Goal: a linear thermal expansion coefficient at 300 K of 13 ×10⁻⁶/K ± 1 ×10⁻⁶/K among 13 crystals of four elements. Candidates are calculated one by one (PET-OMAD-S, UPET). Earlier calculations give the Debye temperature of each candidate:

```
candidate   structure  elastic Debye temperature (K)
K4CdAsP           R3m                            176
Li2Al2SiGe      P-4m2                            534
Ca6AsP2I3        C2/m                            255
CaMo2PbO8         I-4                            321
Ba2ZrTiO6       Fm-3m                            551
CaMgCdSb2        P3m1                            238
Cu2HgSiSe4      I-42m                            227
MgZnGe2O6          R3                            582
K4Li4Te3S        I4mm                            228
Cs2NaInF6       Fm-3m                            259
HfSi2SnO8        Cmmm                            683
BaSrMg4Sb4       C2/m                            248
Na3Sc2InS6       C2/m                            381
```

The choice is guided by earlier results for crystals of four elements: a higher Debye temperature mostly means a smaller linear thermal expansion coefficient at 300 K.

First: HfSi2SnO8, giving 4 ×10⁻⁶/K.

Too low. Next is Li2Al2SiGe, whose Debye temperature is lower (534 K). Result: 13 ×10⁻⁶/K.

This is the crystal sought. The search took two runs.